To find the strain along [0001] under uniaxial stress that gives Hg5Se4S (R3m) a transverse strain of -0.34 % (within 0.06 %), I ran Quantum ESPRESSO with PBEsol at several settings. We can only run it at -2, -1, +1 and +2 %.

I started at +2 %. That gave -0.64 %.

The value is too low. From physics, a crystal that is stretched in one direction usually shrinks across it. So the next run uses -1 %. The result is 0.32 %.

A linear estimate from the last two runs puts the target near +1.1 %. I used +1 %, the closest setting available. The result was -0.32 %.

This lies within the tolerance of the target. The search took three runs.